Objective: a lattice parameter a of 4.1467 Å ± 0.0100 Å for MgSe (wurtzite), reached by adjusting the share of Se replaced by S. Method: PBEsol, run in VASP 6.6.1. Only 0, 33.3, 50, 83.3 and 100 % are available as settings for the runs.

At 100 %, the first calculation yields 4.0259 Å. With 50 %, the next run gives 4.1214 Å. This follows from the first run, which used the outermost setting and returned a value that was too low, so only one side of the range was left to search. The last two runs, joined by a straight line, point to roughly 37 %. Run at 33.3 %: 4.1535 Å. That meets the target of 4.1467 Å within the set tolerance, so no further runs are needed.